The task is to pick from 10 crystals of space group P4/mmm one whose maximum zone-centre phonon frequency without LO shift is 196.0 cm⁻¹, to within 20.0 cm⁻¹. I run PBE calculations in VASP 6.6.1 for one candidate after another.

I start from the volumes per atom found in earlier calculations, listed here for each candidate.

| candidate | volume per atom (Å³) |
|---|---|
| NbAlRu2 | 14.784 |
| Na2TaBiO6 | 13.609 |
| Sr2InAgO4 | 18.217 |
| Ba2HfPbO6 | 15.575 |
| AgHgO | 18.839 |
| CsRbF2 | 26.327 |
| LiCuI2 | 25.039 |
| LaScGa2O6 | 11.424 |
| SrZrAl2O6 | 10.293 |
| NaLaHf2O6 | 13.817 |

Among crystals of space group P4/mmm, a larger volume per atom has mostly gone with a lower maximum zone-centre phonon frequency without LO shift in earlier results, and this guides my choice.

I start with NbAlRu2, whose maximum zone-centre phonon frequency without LO shift comes out as 360.5 cm⁻¹.

The value is too high, so the next candidate is Sr2InAgO4, with a larger volume per atom of 18.217 Å³. It yields 715.7 cm⁻¹.

Contrary to the rule of thumb, Sr2InAgO4 brings me further from the target. I note that the volume per atom is not all that counts and carry on. To bring the value down I need a larger volume per atom, so I calculate LiCuI2 (25.039 Å³) and find 183.0 cm⁻¹.

That matches the target of 196.0 cm⁻¹ within the tolerance, so I stop here.